### Screening crystals that contain antimony for a target mean nearest-neighbour distance

Which of 12 crystals that contain antimony has a mean nearest-neighbour distance of 3.00 Å, within 0.02 Å? To find out, we calculate the mean nearest-neighbour distance of one candidate after another with PBEsol in VASP 6.6.1.

For all candidates, the mean atomic mass is known in advance. The values are as follows.

```
candidate	mean atomic mass (u)
CeAuSb2 (P4/nmm)	145.2
GaInSbAs (Pmc2_1)	95.3
InNi2Sb (P4/mmm)	88.5
Al6Sb2As3P (Cm)	55.1
AlIn3SbAsP2 (Cm)	78.8
AlGa2InSbAs3 (Cm)	78.5
Al3BSb4 (Pmm2)	72.3
Al2In2SbAs3 (Fmm2)	78.8
MgSb2 (I4/mmm)	89.3
GaSbTe2Se (Imm2)	105.1
Li2NbSbO6 (R3)	32.5
Bi2SbS3 (P-3m1)	106.0
```

Since earlier results for crystals that contain antimony show that a higher mean atomic mass mostly goes with a larger mean nearest-neighbour distance, the mean atomic mass serves as a guide in this search.

We start with GaSbTe2Se, which gives 2.89 Å.

This is too low, so a crystal with a higher mean atomic mass is next: Bi2SbS3, whose mean atomic mass is 106.0 u. It gives 2.89 Å.

The result lies below the target. We therefore move to a higher mean atomic mass and calculate CeAuSb2 (145.2 u), which yields 3.00 Å.

The search is complete after three runs, with this crystal as the result.